## The minimum direct gap across crystals that contain arsenic and how to locate a target value

Using GPAW 26.7.0 with PBE+D3, we calculate the minimum direct gap of one candidate at a time until one of the 10 crystals that contain arsenic comes within 0.100 eV of 0.844 eV. The crystal structures were relaxed beforehand with a different method, PBEsol. The table below lists the mean atomic mass of each candidate, which is already known.

| candidate | structure | mean atomic mass (u) |
|---|---|---|
| BiAsO4 | I-4 | 58.0 |
| In4AsP3 | P3m1 | 78.4 |
| Al3Ga2As3P2 | Cm | 50.7 |
| Al2AsP | R3m | 40.0 |
| BaNaCeAsO6 | F-43m | 47.1 |
| In3AsP2 | Imm2 | 80.2 |
| Al2Ga2As3P | Cm | 56.1 |
| BAsO4 | I-4 | 25.0 |
| Zn2As2O7 | C2/m | 35.7 |
| Ga4SbAsP2 | I-4 | 67.2 |

Earlier results for crystals that contain arsenic suggest a trend: a higher mean atomic mass usually comes with a smaller minimum direct gap. The choice of candidates follows this trend.

1. The search starts at In3AsP2, and the minimum direct gap we obtain is 0.302 eV.
2. Since we are below the target, we move to a lower mean atomic mass. The candidate is In4AsP3 (78.4 u), and it gives 0.360 eV.
3. That is too low, so we turn to a crystal with a lower mean atomic mass: BiAsO4, with 58.0 u. It gives 3.390 eV.
4. To bring the result down, we pick a crystal with a higher mean atomic mass, namely Ga4SbAsP2 at 67.2 u. The calculation gives 0.805 eV.

So this crystal fits the target within the tolerance, and we stop here.